# Searching crystals that contain tellurium for a set band gap

We searched 11 crystals that contain tellurium for a band gap of 1.158 eV within 0.050 eV, running rSCAN in GPAW 26.7.0 on one candidate at a time. Structural relaxation had been done separately, with r2SCAN+D3(BJ). The mean atomic mass was already known for each candidate and is listed below.

| candidate | structure | mean atomic mass (u) |
|---|---|---|
| SbAs3Te4Se2 | Pm | 101.5 |
| Al2TeSe | P-6m2 | 65.1 |
| HfTe2 | CdI2 type | 144.6 |
| Bi3SbTe4Se2 | Pm | 141.7 |
| Pt5TeSe8S | P3m1 | 117.8 |
| In2TeSe | Cm | 109.1 |
| Sc3SbTe4Se2 | Pm | 92.5 |
| Al2TeSe | R3m | 65.1 |
| GaInTe2 | P-6m2 | 109.9 |
| TeI2 | rutile | 127.1 |
| Ga3In5Te8 | P3m1 | 112.8 |

Among crystals that contain tellurium, earlier results had shown that the band gap was mostly smaller where the mean atomic mass was higher. We used this to pick candidates.

The search began with Pt5TeSe8S, at 0.000 eV. To bring the value up, we picked Al2TeSe (P-6m2), with a lower mean atomic mass of 65.1 u, and obtained 1.155 eV. With this result the crystal was identified, and the search was complete.